Calculations with Stillinger-Weber in LAMMPS were performed for one candidate at a time, in order to identify among 11 crystals of space group R3m one whose maximum zone-centre phonon frequency without LO shift is 433 cm⁻¹, within 7 cm⁻¹. The candidates are listed below together with their bulk modulus, as determined in earlier calculations.

```
candidate	bulk modulus (GPa)
Zn5Te3S2	88
Zn4CdTe5	50
Zn3Cd2Te2Se3	60
Zn4CdTe2S3	91
HgCdSe2	53
Zn2CdHgSe4	60
Hg5Te4S	46
Hg2SeS	59
Zn5Hg2SeS6	81
ZnHg4Se5	55
Zn2Hg3Te4Se	48
```

The selection was guided by earlier results for crystals of space group R3m, in which a higher bulk modulus is mostly accompanied by a higher maximum zone-centre phonon frequency without LO shift.

The search was begun with Hg5Te4S, for which 312 cm⁻¹ was obtained. This result is too low, so a candidate with a higher bulk modulus was taken next: Zn5Te3S2, with a bulk modulus of 88 GPa. It gave 413 cm⁻¹. As the value fell short of the target, Zn4CdTe2S3, whose bulk modulus is higher at 91 GPa, was calculated next and gave 438 cm⁻¹. With this, the sought crystal was found after three runs in total.